The question is at which thickness of a film with (010) faces the density of states near the Fermi level of WP2 (C2/m) reaches 0.580 states/eV per atom, within 0.002 states/eV per atom. I answered it with PBEsol calculations in the unnamed plane-wave code. The only settings I can do runs at are 4.7, 6.3, 7.9 and 9.4 Å.

First I tried 4.7 Å. That gives 0.584 states/eV per atom.

With the first run placed at one end of the range of settings and its result too high, all remaining candidates lie on a single side. Among them, 6.3 Å comes next, and it gives 0.580 states/eV per atom.

That meets the target within the tolerance, after two runs.